At which biaxial strain in the (0001) plane does the mean nearest-neighbour distance of Si7Ge (R3m) come to 2.29 Å, within 0.01 Å? We answer this with calculations using LDA in VASP. The settings available for the runs were -4.5, -3, -1.5 and 0 %, and no others.

At 0 %, the first calculation gives 2.35 Å. The value so far is too high. Since stretching a crystal usually moves its atoms apart, the next setting should lie on the side that corrects this, so we try -1.5 %, which gives 2.33 Å. A linear estimate from the last two runs puts the target near -4.5 %, so we run at -4.5 %, the closest setting available, and get 2.29 Å. The result is within the tolerance, so the search is complete after three runs in total.

The table below lists all the runs described above, in the order in which they were made.

```
strain (%)  mean nearest-neighbour distance (Å)
0                                          2.35
-1.5                                       2.33
-4.5                                       2.29
```